Which of 11 crystals of four elements has a band gap of 2.23 eV, within 0.20 eV, was determined by calculating the band gap of the candidates one by one with revPBE in GPAW. The atomic positions and cell parameters had been optimized with LDA before these calculations were performed. For each candidate, the mean atomic mass is already known and is given in the table below.

| candidate | mean atomic mass (u) |
|---|---|
| Y6InPbC2 (P4/mmm) | 87.95 |
| Ba2ZnMoO6 (Fm-3m) | 53.20 |
| Y6SiPbC2 (P4/mmm) | 79.27 |
| Mg3Cd4HgTe8 (Pm) | 109.00 |
| Na2Li2TeSe (P4mm) | 44.41 |
| Sc2AlInN4 (Pmm2) | 35.97 |
| Na2Ag2TeSe (P4mm) | 78.05 |
| SrCaHf2O6 (Imm2) | 58.07 |
| Y3Al2In3N8 (Cm) | 48.57 |
| ZnCo6GeC2 (P4/mmm) | 51.56 |
| Ca2TaAlO6 (I4/m) | 38.41 |

For crystals of four elements, earlier results indicate that the band gap is mostly smaller when the mean atomic mass is higher. This relation was applied in selecting the candidates. The search was started with Na2Ag2TeSe, giving 0.31 eV. A crystal with a lower mean atomic mass was required, since the result was too low. For Y3Al2In3N8, with 48.57 u, the calculation yielded 1.56 eV. As the value was too low, Ca2TaAlO6 was taken next because of its lower mean atomic mass of 38.41 u. A value of 4.16 eV was obtained. A straight line through the last two results put the target at a mean atomic mass of about 45.95 u. Of the candidates left, Na2Li2TeSe came nearest, at 44.41 u, and gave 2.31 eV. After four runs, Na2Li2TeSe was identified as meeting the target of 2.23 eV, with 2.31 eV.